For ZrH2 (I4/mmm), we search for the strain along [100] under uniaxial stress that yields a mean nearest-neighbour distance of 2.059 Å within 0.001 Å, running r2SCAN calculations in the unnamed plane-wave code. We restrict the runs to -3.6, -2.4, -1.2 and 0 %, and no intermediate settings are computed.

Starting at 0 %, we find 2.080 Å. The value so far is too high. Since stretching a crystal usually moves its atoms apart, the search moves to -1.2 %, which gives 2.071 Å.

From the last two runs, a linear estimate gives about -2.8 %. The nearest setting we can use is -2.4 %, which yields 2.064 Å. A linear estimate places the target at about -3.3 %. Taking the nearest available setting, -3.6 %, we obtain 2.059 Å. This is within the tolerance of the target value, so the search ends.